### The band gap of Zn2CdHgS4 (Cm) as a function of biaxial strain in the (100) plane

We want to find the biaxial strain in the (100) plane at which Zn2CdHgS4 (Cm) has a band gap of 1.865 eV, to within 0.004 eV. The calculations use HSE06@PBE in GPAW 26.7.0. The geometries come from an earlier relaxation with PBEsol. Only the settings -3, -2, -1 and 0 % can actually be computed here.

At 0 %, the first result is 1.879 eV. We started at the edge of the range and landed too high. From here the search can only go one way, so we try -1 %. This gives 1.866 eV. This lands close enough to 1.865 eV, and we stop.